**Ga2AsP (R3m): strain along [0001] under uniaxial stress required for a specified band gap**

Calculations with HSE06 in VASP 6.6.1 are used to find the strain along [0001] under uniaxial stress at which Ga2AsP (R3m) has a band gap of 1.50 eV, within 0.01 eV. The crystal structures were relaxed beforehand with a different method, PBE. The workflow accepts 0, +0.8, +1.6 and +2.4 % as settings and no others.

The first run, at 0 %, gives 1.63 eV. With the first run at an end of the range and its value too high, only one direction is left to explore. The workflow continues with +0.8 %: 1.57 eV.

The linear estimate from the last two runs is about +1.73 %. The run at +1.6 %, the closest available setting, gives 1.50 eV. That lies within the tolerance, which ends the search.